The task is to find, among 15 crystals of space group C2/m, one with a density of 6.63 g/cm³, give or take 0.20 g/cm³. Candidates are calculated one by one with PBE+D3(BJ) in GPAW.

Each candidate comes with a known mean atomic mass, listed here:

```
candidate    mean atomic mass (u)
ZrHf3Se8                      105
TiSn2S6                        53
HfTiTe4                       123
Ga3Te2Se                       91
NbS2Cl2                        46
HfPtSe2S2                      99
ZnCdCl4                        53
ReMoSe2S2                      84
Bi2Sb2Te3S3                   114
Sn2Se3S                        84
GaAgCl4                        53
GaSe                           74
TiSnSe4                        80
ZrSeS                          67
BiI                           168
```

Earlier results for crystals of space group C2/m show that those with a higher mean atomic mass mostly have a higher density as well, which helps to guide the choice. First up is ZnCdCl4: its density comes out at 3.85 g/cm³. To bring the value up, the next choice has a higher mean atomic mass: Bi2Sb2Te3S3, at 114 u, giving 6.59 g/cm³. This is the crystal being sought, so the search ends here.